The task is to find the biaxial strain in the (0001) plane that brings the in-plane stress of Hf2TiSe3S3 (P3m1) to 1.56 GPa, within 0.40 GPa, using PBE+D3(BJ) in VASP 6.6.1. The runs available to us cover -2.4, -1.2, +1.2 and +2.4 %, and nothing in between.

At -1.2 %, the first calculation comes out at -1.72 GPa. So far the result is too low. We know that more stretching needs more tensile stress. That points us to +2.4 %, which comes out at 3.41 GPa.

A straight line through the last two runs hits the target at about +1.1 %. The nearest available setting is +1.2 %, and there we get 1.79 GPa. Close enough to 1.56 GPa, and the search ends after three runs.

Now lining up the runs in the order they were made gives the following table.

\begin{tabular}{lr}
\hline
strain (\%) & in-plane stress (GPa) \\
\hline
-1.2 & -1.72 \\
2.4 & 3.41 \\
1.2 & 1.79 \\
\hline
\end{tabular}